One at a time, 9 crystals of space group I-43m are calculated with r2SCAN in VASP 6.6.1 until one shows an effective hole mass of 0.597 mₑ, within 0.030 mₑ.

Values of the band gap for all candidates are available from earlier calculations and appear below.

```
candidate  band gap (eV)
Na3NbS4              2.1
Na3VSe4              0.9
Na3TaS4              2.5
Li3SbS4              2.3
Na3SbS4              2.4
TaTl3O4              2.8
Na3SbO4              2.9
K3SbS4               2.7
Na3AsSe4             0.9
```

Among crystals of space group I-43m, a larger band gap has mostly gone with a larger effective hole mass in earlier results, and this guides the search.

First comes K3SbS4, with an effective hole mass of 1.570 mₑ. Too high a result calls for a smaller band gap, and Na3VSe4, with 0.9 eV, gives 0.597 mₑ. The crystal thus meets the target within the tolerance, and the search ended.